## Finding a target effective hole mass among crystals of space group I4_1md

I looked among 8 crystals of space group I4_1md for an effective hole mass of 1.988 mₑ, within 0.050 mₑ. The effective hole mass was calculated for one candidate after another, with PBE in CP2K 2026.2. Earlier calculations give the minimum direct gap of all candidates, as listed below.

| candidate | minimum direct gap (eV) |
|---|---|
| LuTaO4 | 3.6 |
| YNbO4 | 2.9 |
| B2TeS2 | 1.9 |
| Y2TeS2 | 1.7 |
| NaBiSeS | 0.8 |
| TiSiO4 | 1.5 |
| YTaO4 | 3.6 |
| ScTaO4 | 3.4 |

Among crystals of space group I4_1md, earlier results show that those with a larger minimum direct gap mostly have a larger effective hole mass. I used this to guide the choice.

1. The first candidate is Y2TeS2, and its effective hole mass comes out as 1.438 mₑ.
2. The result lies below the target, so the next candidate was YNbO4, with a larger minimum direct gap of 2.9 eV. Its result is 2.010 mₑ.

So this is the crystal that the search was meant to find, reached after two runs.